Worked exercise: using mBJ in VASP, determine the pressure for which the minimum direct gap of K2SiF6 (Fm-3m) equals 12.23 eV to within 0.02 eV. All geometries were taken from earlier relaxations with PBEsol. Only the settings 0, 3, 6, 9 and 12 GPa can be computed. Intermediate values are not available.

Starting at 12 GPa, the result is 12.34 eV. The opening run, at an extreme setting, gave too high a value. That leaves settings on a single side. Next is 6 GPa, with a result of 12.12 eV. The straight line through the last pair of points crosses the target at about 9.0 GPa, so the next run is at 9 GPa, the nearest setting. It yields 12.23 eV. This is within the tolerance, so the search stops here.

Collecting the runs together in the order in which they were made gives the following table.

```
pressure (GPa)  minimum direct gap (eV)
12                                12.34
6                                 12.12
9                                 12.23
```